## Searching crystals of space group R3m for a chosen formation energy

Candidates are calculated one after another until one has a formation energy of -0.51 eV/atom, within 0.02 eV/atom. The pool holds 13 crystals of space group R3m. The method is PBEsol+D3 in GPAW 26.7.0.

The table gives the known mean atomic mass for every candidate.

| candidate | mean atomic mass (u) |
|---|---|
| Ga2AsP | 61.3 |
| Ga2PBr | 62.6 |
| AlBAsN | 31.7 |
| AlGaAsP | 50.7 |
| AlGaSbAs | 73.3 |
| Ga2TeSe | 86.5 |
| Al2PBr | 41.2 |
| BiSbTe2Se | 133.0 |
| GaInS2 | 62.2 |
| LiGaS2 | 35.2 |
| In2SeS | 85.2 |
| GaInTe2 | 109.9 |
| Al2SeS | 41.2 |

Among crystals of space group R3m, a higher mean atomic mass mostly goes with a higher formation energy. This rule comes from earlier results. It is used to pick the next candidate. For GaInTe2, the first candidate, the formation energy is -0.29 eV/atom. The value is too high. The search moves to a lower mean atomic mass. For In2SeS, with 85.2 u, the result is -0.55 eV/atom. The linear estimate from the last two results is a mean atomic mass of roughly 89.0 u. Ga2TeSe, with 86.5 u, is the closest of those left, and its result is -0.42 eV/atom. The search ends without a match. The results so far and the rule that guided the search place the wanted mean atomic mass between 85.2 u and 86.5 u. No untried candidate has a mean atomic mass in that range. The closest result was that of In2SeS, at -0.55 eV/atom.